The search covers 12 single layers. Sought: an electron affinity of 5.7 eV within 0.1 eV, calculated with r2SCAN+rVV10 in VASP 6.6.1, one candidate per run. The crystal structures were relaxed beforehand with PBEsol.

Band gap of each candidate, from earlier calculations:

| candidate | band gap (eV) |
|---|---|
| GaTe | 1.85 |
| ZrSn2S6 | 1.32 |
| HfPtS4 | 1.51 |
| Bi2Se3 | 1.20 |
| CdI2 | 2.94 |
| BiSbN2F2 | 2.19 |
| Mn2AsPO6 | 1.90 |
| TaNbSe2S2I4 | 1.61 |
| ZrTi2S6 | 0.50 |
| ZrHf2S6 | 1.47 |
| GaS | 2.87 |
| GaSe | 2.61 |

Earlier results for single layers show that a larger band gap mostly goes with a smaller electron affinity. This guides the choice of the next candidate.

Run 1: CdI2. Result 3.7 eV. A smaller band gap should raise the result. Candidate ZrHf2S6 (1.47 eV) gives 5.2 eV. Linear estimate from the last two results: band gap about 0.98 eV. Closest remaining candidate Bi2Se3 (1.20 eV) gives 5.0 eV. Contrary to the expected trend, Bi2Se3 ends up further from the target. The band gap does not account for everything. Being below the target, this result points to a crystal with a smaller band gap. ZrTi2S6, whose band gap is 0.50 eV, gives 5.7 eV. That matches the target within tolerance. The search ends with this crystal.